The question is at which strain along [100] under uniaxial stress the mean nearest-neighbour distance of RbYCr2O6 (P4/mmm) equals 2.0554 Å, to within 0.0005 Å. It is answered by PBE calculations carried out in the unnamed plane-wave code. Runs are available only at the following settings: -3.6, -2.4, -1.2 and 0 %.

First run: setting -1.2 %, result 2.0508 Å.

As stretching a crystal usually moves its atoms apart, a value that is too low indicates on which side to continue. The next run uses 0 % and yields 2.0551 Å. This is within the tolerance, and the search ends.